Which of 12 single layers has an ionisation energy of 5.0 eV, within 0.1 eV? The ionisation energy is calculated with r2SCAN+D3(BJ) in VASP for one candidate at a time. The crystal structures had been relaxed beforehand with PBE+D3(BJ).

For each candidate the band gap is already known from earlier work of this kind and appears in the table that follows.

| candidate | band gap (eV) |
|---|---|
| SnO | 3.392 |
| GaSe | 2.529 |
| Bi2Se3 | 1.267 |
| MgI2 | 4.237 |
| MgCl2 | 7.025 |
| GaGeTe | 1.189 |
| Na2SnH6O6 | 4.626 |
| GaS | 2.873 |
| MgBr2 | 5.747 |
| Ge2AsP | 1.860 |
| Sb4Te4SeS | 0.916 |
| BiSbI6 | 2.583 |

Earlier results for single layers show that those with a larger band gap mostly have a higher ionisation energy. This relation guides the choice among the candidates. First, MgI2 is calculated. Its ionisation energy comes out as 6.7 eV. This is too high, so a crystal with a smaller band gap comes next: Sb4Te4SeS, with a band gap of 0.916 eV. It gives 5.0 eV. With this result the search is complete after two runs, and this crystal is the one sought.